Screening crystals of space group P3m1 by volume per atom

Among 12 crystals of space group P3m1, find one with a volume per atom of 10.16 Å³ to within 0.70 Å³. Each candidate needs its own PBE calculation in VASP. The mean atomic mass is already known for every candidate. It is listed below.

```json
[
  {"candidate": "Ta2NbVC2", "mean atomic mass (u)": 88},
  {"candidate": "ScAl3B2N6", "mean atomic mass (u)": 19},
  {"candidate": "AlIn3As4", "mean atomic mass (u)": 84},
  {"candidate": "CuAuCl2", "mean atomic mass (u)": 83},
  {"candidate": "NbCrMo4N6", "mean atomic mass (u)": 51},
  {"candidate": "AlIn3N4", "mean atomic mass (u)": 53},
  {"candidate": "YGaN2", "mean atomic mass (u)": 47},
  {"candidate": "Ga5In3N8", "mean atomic mass (u)": 50},
  {"candidate": "Fe2NiCu", "mean atomic mass (u)": 58},
  {"candidate": "HfV2SiC2", "mean atomic mass (u)": 55},
  {"candidate": "In2Ag3Au3Sn", "mean atomic mass (u)": 140},
  {"candidate": "Cd4SeS3", "mean atomic mass (u)": 78}
]
```

Earlier work on crystals of space group P3m1 helps here. In those crystals, the volume per atom mostly rises as the mean atomic mass rises. So we pick candidates accordingly.

1. We begin with In2Ag3Au3Sn. It gives 23.32 Å³.
2. The result is above the target. We move to CuAuCl2, with a lower mean atomic mass of 83 u. Its result is 22.26 Å³.
3. That is too high. So we pick a crystal with a lower mean atomic mass: ScAl3B2N6, whose mean atomic mass is 19 u. It gives 9.72 Å³.

This is the crystal we were looking for.